### Data for CsAuBr3 (I4/mmm): mean nearest-neighbour distance against share of Br replaced by I

For CsAuBr3 (I4/mmm), the share of Br replaced by I is to be found at which the mean nearest-neighbour distance equals 2.8919 Å to within 0.0050 Å. The question is answered by calculations with PBE, using GPAW. No settings other than 0, 33.3, 50, 83.3 and 100 % were considered in the calculations.

A first run is made at 33.3 %. It gives 2.8782 Å.

The value is too low. Since one run does not show which way to go, a second run is made at 50 %. It gives 2.8901 Å.

The target 2.8919 Å is thereby reached within the tolerance, and no further runs were made.